## How the thickness of a film with (110) faces sets the mean nearest-neighbour distance of Li (fcc)

Using LAMMPS with MEAM, we search for the thickness of a film with (110) faces at which the mean nearest-neighbour distance of Li (fcc) comes to 3.039 Å within 0.005 Å. The choice is restricted to the settings 6.1, 7.6, 9.2 and 10.7 Å, since runs are possible at these values only.

A first calculation at 9.2 Å yields 3.017 Å. This is too low, and a single run does not show which way to go, so a second run follows at 6.1 Å. It gives 2.932 Å.

The result went in the wrong direction. A run at 10.7 Å, on the other side, gives 3.039 Å. This meets the tolerance, and the search ends here, having taken three runs in total.